Among 12 crystals that contain aluminium, I wanted one with a maximum instantaneous d-shell moment of 2.175 μB, to within 0.090 μB. The maximum instantaneous d-shell moment was calculated with PBEsol+DMFT in w2dynamics for one candidate at a time. The crystal structures were relaxed with PBEsol before these calculations. DMFT describes the paramagnet at 600 K. The maximum lasting d-shell moment of each candidate is already known from earlier calculations, and I list it in the table below.

\begin{tabular}{lrr}
\hline
candidate & structure & max. lasting moment of a d shell (μB) \\
\hline
AlFe6Ge2 & P-62m & 1.37 \\
Al3Co4 & I4/mmm & 0.67 \\
HfAlPd2 & Heusler & 0.02 \\
Mn4Al5Fe & P4/mmm & 2.24 \\
Mn5Al2 & R-3m & 2.02 \\
AlFeO3 & R3c & 4.72 \\
AlCoCuRu & P4mm & 0.51 \\
AlFeNiIr & Pmmm & 2.43 \\
Ti2AlN & R-3m & 0.10 \\
Ti2Al5Co & P4/mmm & 0.49 \\
Al4Co3Ni2Ru3 & P2/m & 0.41 \\
MnAlNiIr & Pmmm & 3.60 \\
\hline
\end{tabular}

The choice follows a trend seen earlier among crystals that contain aluminium, where a larger maximum lasting d-shell moment mostly goes with a larger maximum instantaneous d-shell moment. The first candidate is AlFeNiIr, and its maximum instantaneous d-shell moment comes out as 2.671 μB. To bring the value down I chose Mn5Al2, with a smaller maximum lasting d-shell moment (2.02 μB). It gives 2.652 μB. That is too high, so next is a crystal with a smaller maximum lasting d-shell moment: AlFe6Ge2, with 1.37 μB. It gives 2.137 μB. That matches the target of 2.175 μB within the tolerance, so this crystal is the one, found after three runs.